**Searching over strain along [001] under uniaxial stress for a target mean nearest-neighbour distance in ZnPd (P4/mmm)**

The task is to find the strain along [001] under uniaxial stress at which ZnPd (P4/mmm) has a mean nearest-neighbour distance of 2.624 Å. A result within 0.001 Å counts. We use PBEsol in VASP 6.6.1. The answer must come from the settings we can actually run. Those are -1.6, -0.8, 0, +0.8 and +1.6 %, and only those.

Our starting point is 0 %. There the value is 2.630 Å.

We are too high at the moment. Recall that stretching a crystal usually moves its atoms apart. This points us to −1.6 %, which gives 2.624 Å.

This is close enough to the target of 2.624 Å. We stop here.